### Cs2PtBr6 (Fm-3m): finding the thickness of a film with (110) faces that gives the wanted band gap

I wanted the thickness of a film with (110) faces at which Cs2PtBr6 (Fm-3m) has a band gap of 1.517 eV, to within 0.030 eV. To find it, I ran PBE in SIESTA. All structures come from an earlier relaxation with r2SCAN. Runs are possible at 3.9, 7.8, 11.7 and 15.6 Å and at no other settings.

The first run, at 3.9 Å, gives 1.709 eV. Since the starting setting was already an extreme one and the result was too high, I could only move in one direction. The next run, with 7.8 Å, gives 1.516 eV. 7.8 Å gives 1.516 eV, close enough to 1.517 eV. Done after two runs.